**Finding the strain along [0001] under uniaxial stress that gives TlIr2Pb2 (P-3m1) a target volume per atom**

At which strain along [0001] under uniaxial stress does the volume per atom of TlIr2Pb2 (P-3m1) come to 21.448 Å³, within 0.004 Å³? To answer this, PBEsol calculations are run in VASP 6.6.1 at several settings. Calculations are possible at -1.2, 0, +1.2 and +2.4 %. Settings in between these values are not covered.

A first run is made at 0 %. It gives 21.394 Å³.

Because stretching a crystal usually gives it more volume, and the value so far is too low, the workflow moves to +1.2 %. This run gives 21.421 Å³.

A straight line through the last two runs reaches the target at about +2.4 %. The nearest available setting is +2.4 %, which gives 21.448 Å³.

That is close enough to the target of 21.448 Å³, and the search stops after three runs.